Screening of crystals that contain boron for a chosen value of the density

I ask which of 13 crystals that contain boron has a density of 2.70 g/cm³, within 0.40 g/cm³, and calculate the density one candidate at a time with PBEsol in CP2K 2026.2.

Below, the candidates are listed with their mean atomic mass, which is already known.

```
candidate	structure	mean atomic mass (u)
MnCoB4	Pmm2	26.19
MnCo2NiB4	Pm	34.34
CaB2C2	I4/mcm	17.14
GeB4	R-3m	23.17
TaInB4	Pmmm	56.50
MnB2	P6/mmm	25.52
FePtB2	Amm2	68.14
CaBPF10	P-62m	20.91
FeRe2B2	P4/mbm	89.98
GaB2SbAs2	I-4m2	60.49
GaBAsP	R3m	46.61
TaAlB4	Pmmm	41.86
NiB	Cmcm	34.75
```

In earlier results for crystals that contain boron, candidates with a higher mean atomic mass mostly showed a higher density. I choose the next candidate accordingly. I begin with FeRe2B2 and find a density of 15.22 g/cm³. Since the value is too high, the next candidate should have a lower mean atomic mass. I take CaB2C2 (17.14 u), which yields 2.72 g/cm³. This crystal is the one sought, as its value is close enough to 2.70 g/cm³ to meet the tolerance.